This search looks for the biaxial strain in the (0001) plane that brings the Fermi velocity of SiSn2C (R3m) to 3.900 ×10⁵ m/s, with a tolerance of 0.006 ×10⁵ m/s, using PBE calculations run in CP2K. The available settings for this search are -1, -0.5, 0, +0.5 and +1 %, so the answer has to be taken from these alone.

A first calculation at 0 % gives a value of 3.869 ×10⁵ m/s.

This is too low, and a single run does not show which way to go. A second run at +0.5 % gives 3.843 ×10⁵ m/s.

Drawing a straight line through the two most recent points gives roughly -0.60 % for the target. The closest setting we can use is -0.5 %, and it yields 3.897 ×10⁵ m/s.

The result is close enough to the target of 3.900 ×10⁵ m/s, and the search stops after three runs.